Search for the share of Au replaced by Cu that gives Au5Sn (R32) a target mean nearest-neighbour distance

At which share of Au replaced by Cu does the mean nearest-neighbour distance of Au5Sn (R32) come to 2.9388 Å, within 0.0200 Å? Calculations with r2SCAN, run in VASP 6.6.1, are used to answer this. Runs are restricted to the settings 0, 40, 60, 80 and 100 %.

A first run at 100 % gives 2.6059 Å. The result from the first run, made at one end of the settings, is too low. The search is thus confined to one side, and 60 % follows. The value obtained is 2.6454 Å. Progress was made in the right direction, but more is needed. A run at 40 % gives 2.6555 Å. The step went the right way and fell short, so 0 % is tried next. It gives 2.9321 Å. With this, the target of 2.9388 Å is matched within the tolerance. The search ends here.